Using PET-MAD-S 1.6 in UPET, I searched for the biaxial strain in the (001) plane at which Sn5SeS4 (Immm) has an in-plane stress of 0.784 GPa, to within 0.200 GPa. The available runs cover -2, -1, +1 and +2 % and nothing in between.

The first run, at -2 %, gives -2.039 GPa. With the value too low, I used what is known from physics: more stretching needs more tensile stress. That pointed me to +1 %, and the run gave 0.892 GPa. This lies close enough to the target of 0.784 GPa, and I stopped after two runs. Between the runs, the interpolated setting for exactly 0.784 GPa is about +0.89 %.